Using VASP and PBE+U, the band gap on the k-point mesh is calculated for candidates from a set of 13 crystals of space group R-3m, one at a time, until a value within 0.10 eV of 1.97 eV is found. Zero stands for any gap under 0.1 eV.

Table: formation energy of each candidate, taken from earlier calculations.

```json
[
  {"candidate": "Rb4CaFe3F12", "formation energy (eV/atom)": -3.02},
  {"candidate": "GdZn2Al", "formation energy (eV/atom)": -0.32},
  {"candidate": "TaNi3Ag2O8", "formation energy (eV/atom)": -1.40},
  {"candidate": "Gd4Fe3B6", "formation energy (eV/atom)": -0.35},
  {"candidate": "Eu5W2B6", "formation energy (eV/atom)": 0.04},
  {"candidate": "Cs2KVF6", "formation energy (eV/atom)": -3.20},
  {"candidate": "Li3VNi3O8", "formation energy (eV/atom)": -1.73},
  {"candidate": "Eu2MgB2O6", "formation energy (eV/atom)": -3.15},
  {"candidate": "Li2Co3SbO8", "formation energy (eV/atom)": -1.76},
  {"candidate": "Ti3CrAg3O8", "formation energy (eV/atom)": -2.29},
  {"candidate": "Na4VNi3O8", "formation energy (eV/atom)": -1.68},
  {"candidate": "Cs4ZnNi3F12", "formation energy (eV/atom)": -2.66},
  {"candidate": "Mn3Cr2FeO8", "formation energy (eV/atom)": -1.91}
]
```

For crystals of space group R-3m, earlier results indicate that formation energy and band gap on the k-point mesh mostly move in opposite directions: a higher formation energy goes with a smaller band gap on the k-point mesh. This relation is used to select candidates. Run 1, Cs4ZnNi3F12: 4.88 eV. Above target. Selecting a higher formation energy: Gd4Fe3B6, formation energy −0.35 eV/atom, result 0.00 eV. A straight line through the last two results puts the target at a formation energy of about −1.28 eV/atom. Of the remaining candidates, TaNi3Ag2O8 (−1.40 eV/atom) comes nearest. It gives 0.00 eV. The value is too low. Ti3CrAg3O8, with its lower formation energy of −2.29 eV/atom, is calculated next and yields 0.16 eV. The search ends here without a candidate. According to the rule that guided it and the values computed so far, the wanted crystal would have a formation energy from −2.66 eV/atom to −2.29 eV/atom, and none of the candidates not yet computed lies in that interval. Of the crystals computed, Ti3CrAg3O8 came closest, at 0.16 eV.